Problem: find the biaxial strain in the (0001) plane at which the volume per atom of Si3Ge7 (R3m) reaches 22.5 Å³ within 0.1 Å³. The volume per atom is calculated with PET-MAD-S 1.6 in UPET. Runs can be performed at -3, -1.5, 0, +1.5 and +3 %, and at no other setting.

At 0 % the calculation yields 22.0 Å³. The current result is too low, and stretching a crystal usually gives it more volume. The search therefore moves to +1.5 %. Result: 22.5 Å³. The tolerance is met, and no further runs are needed. The search took two runs.